### Finding the biaxial strain in the (001) plane at which TiSiGe (Fdd2) reaches a target strain normal to the plane

Calculations with PBEsol in GPAW are used to locate the biaxial strain in the (001) plane at which TiSiGe (Fdd2) has a strain normal to the plane of -0.34 %, within 0.03 %. Calculations are available only at -1.6, -0.8, +0.8 and +1.6 %.

The initial run is made at -0.8 % and gives 0.18 %. So far the value is too high. It is known that a crystal that is stretched in a plane usually gets thinner across it. The next run accordingly used +0.8 % and obtained -0.16 %. A straight line through the last two runs reaches the target at about +1.65 %. The nearest available setting is +1.6 %, which gives -0.32 %. This meets the target -0.34 % within the tolerance, and no further run is needed.